**Biaxial strain in the (100) plane as a route to a target density in P2Se5 (Fdd2)**

Calculations with optB88-vdW in CP2K are used to find the biaxial strain in the (100) plane at which P2Se5 (Fdd2) has a density of 3.862 g/cm³. A deviation of up to 0.010 g/cm³ is accepted. A run can be set up at -2.4, -1.2, 0, +1.2 and +2.4 %, but not at any other setting.

The first run, at 0 %, gives 3.750 g/cm³. The current result is too low, and stretching a crystal usually lowers its density. The search therefore continues with -1.2 %, which gives 3.820 g/cm³. A straight line through the last two points crosses the target at about -1.9 %. Of the available settings, -2.4 % is nearest. It gives 3.894 g/cm³. The target of 3.862 g/cm³ falls between two neighbouring settings, -2.4 % and -1.2 %. Neither result is close enough. The closer of the two is -2.4 %, which gives 3.894 g/cm³. Drawing a straight line between the results, the target corresponds to about -1.9 %.